TiGa3 (Cu3Au type): thickness of a film with (111) faces required for a given surface energy

Calculations with r2SCAN in VASP 6.6.1 are used to find the thickness of a film with (111) faces at which the surface energy of TiGa3 (Cu3Au type) equals 0.50 J/m² to within 0.02 J/m². Runs can only be made at the following settings: 4.5, 6.8, 9.1 and 11.4 Å.

At 4.5 Å, the first calculation yields 0.93 J/m². With 6.8 Å, the next run gives 0.67 J/m². This follows from the first run, which used the outermost setting and returned a value that was too high, so only one side of the range was left to search. Correct direction, insufficient step. Continuing to 9.1 Å gives 0.49 J/m². This agrees with the target within tolerance, which ends the search.